Tuning the Young's modulus of In2O3 (R-3c) through the share of In replaced by Sc

The question here is at which share of In replaced by Sc the Young's modulus of In2O3 (R-3c) reaches 167.62 GPa, within 1.00 GPa, and we answer it with MACE-MPA-0 calculations in MACE 0.3.16. We're limited here, because the only settings available for a run are 0, 25, 50, 75 and 100 %.

Beginning at 0 %, the result is 163.75 GPa. An extreme setting was tried first, and its value is too low. The search therefore moves to the remaining side, starting with 25 %, which yields 170.78 GPa. What we end up with is a target, 167.62 GPa, caught between 0 % and 25 %, two adjacent settings whose results both miss it by more than the tolerance. Of the two, 25 % comes closer, giving 170.78 GPa, and a linear estimate between them places the target at about 14 %.